# The number of layers that gives WS2 (P6_3/mmc) a chosen electron affinity

Runs with rev-vdW-DF2 in Quantum ESPRESSO 7.5 determine the number of layers at which WS2 (P6_3/mmc) has an electron affinity of 4.24 eV, within 0.01 eV. Runs are possible at 1, 2, 3 and 5 layers only.

At 1 layer, the first calculation gives 4.04 eV. The first result, from a setting at the end of the range, lies below the target. The remaining settings all lie on one side, and the search picks 3 layers from them. This run returns 4.24 eV. The value falls within the tolerance of the target, which ends the search.